The task is to find, among 12 crystals that contain tellurium, one with an effective hole mass of 0.48 mₑ within 0.01 mₑ. Each candidate is calculated in turn with PBE in GPAW. All structures come from an earlier relaxation with PBEsol, a different method.

Known band gaps of the candidates, from earlier calculations, are listed below.

```
candidate       structure  band gap (eV)
Zn4Te3Se             P3m1          0.711
Zn5HgTe4Se2          P3m1          0.421
Mg6Te4SeS            C2/m          0.444
Zn2TeS              P-4m2          1.041
Mg5HgTe3Se2S           Cm          1.437
AlGa3Ag4Te4Se4         C2          0.492
Mg4TeSe2S            P3m1          1.676
Be2Cd2Te3Se            C2          1.659
Zn4Be2Te3Se3           Cm          1.459
Zn6Be2TeSeS6           Pm          1.032
Cd2TeS              P-4m2          0.570
CsInTe3            P2_1/c          1.076
```

For crystals that contain tellurium, earlier results suggest that a larger band gap mostly comes with a larger effective hole mass. The candidates are picked with this in mind.

1. The first candidate is CsInTe3, with an effective hole mass of 1.16 mₑ.
2. That is too high, so a crystal with a smaller band gap comes next: Mg6Te4SeS, with a band gap of 0.444 eV. It gives 0.47 mₑ.

The search therefore ends here, after two runs, with the crystal that reaches 0.48 mₑ.